We look among 17 crystals of four elements for one whose formation energy is -1.4854 eV/atom, to within 0.1000 eV/atom. Each candidate is calculated separately with LDA in ABINIT.

For every candidate, the volume per atom is available from earlier calculations. They are listed below.

| candidate | structure | volume per atom (Å³) |
|---|---|---|
| Al2GaAsP2 | I-4m2 | 20.6 |
| Sr2NbAlO6 | Fm-3m | 11.3 |
| BaHf2PbO6 | I4mm | 13.7 |
| ZnAlInSe4 | I-4 | 24.0 |
| Sr2ZrTiO6 | P4mm | 12.7 |
| SrCaZr2O6 | Imm2 | 12.9 |
| Ga2InAs2N | P3m1 | 19.7 |
| Zr2SiGeO8 | I-4 | 9.8 |
| TaAlGe2O8 | I-4m2 | 10.2 |
| HfSi2SnO8 | Cmmm | 9.7 |
| MgPb2SeS2 | P-3m1 | 23.1 |
| Al2InSbP2 | I-4m2 | 24.1 |
| Pb3TeSeS | P3m1 | 28.2 |
| NaLiTa2O6 | Cmmm | 11.1 |
| SrHf2PbO6 | P4/mmm | 13.3 |
| YScGaN3 | P3m1 | 11.3 |
| BaSrCu4O4 | I-4m2 | 14.7 |

Earlier results on crystals of four elements link the two properties. Where the volume per atom is larger, the formation energy is mostly higher as well, and this guides which candidate to try.

Starting with Zr2SiGeO8, we get a formation energy of -3.2368 eV/atom. Below target. Next is Ga2InAs2N, with a larger volume per atom of 19.7 Å³. Result: -0.0541 eV/atom. A linear estimate puts the required volume per atom at about 15.2 Å³. Among the remaining crystals BaSrCu4O4, at 14.7 Å³, is nearest. Its result is -1.5403 eV/atom. So this is the crystal we were looking for.